**Matching a wanted strain normal to the plane for AlIn3As4 (R3m) by adjusting the biaxial strain in the (0001) plane**

Find the biaxial strain in the (0001) plane for which the strain normal to the plane of AlIn3As4 (R3m) is -0.38 %, to within 0.08 %. The strain normal to the plane comes from PBE calculations in VASP 6.6.1. The available settings are -1.5, -0.75, +0.75 and +1.5 %. There are no runs at any other setting.

At -1.5 %, the result is 0.83 %.

We know that a crystal that is stretched in a plane usually gets thinner across it. With the current value too high, that points to +0.75 %, and the run there gives -0.40 %.

That is within the tolerance, so the search stops here.